Tuning the mean nearest-neighbour distance of TiSi (Pnma): a search over thickness of a film with (100) faces

At which thickness of a film with (100) faces does the mean nearest-neighbour distance of TiSi (Pnma) come to 2.477 Å, within 0.001 Å? Calculations with PET-OMat-S, run in UPET 0.3.1, are used to find out. Runs can be carried out at 6.5, 9.8, 13.1 and 16.3 Å, and nowhere in between.

A first run at 9.8 Å yields 2.470 Å.

Too low, but with only one point the direction is unclear. A second run at 6.5 Å gives 2.459 Å.

This moved away from the target. A run on the other side, at 16.3 Å, gives 2.477 Å.

This meets the target within the tolerance, so the search is complete after three runs.

The runs discussed, in the order in which they were done:

```
thickness (Å)  mean nearest-neighbour distance (Å)
9.8                                          2.470
6.5                                          2.459
16.3                                         2.477
```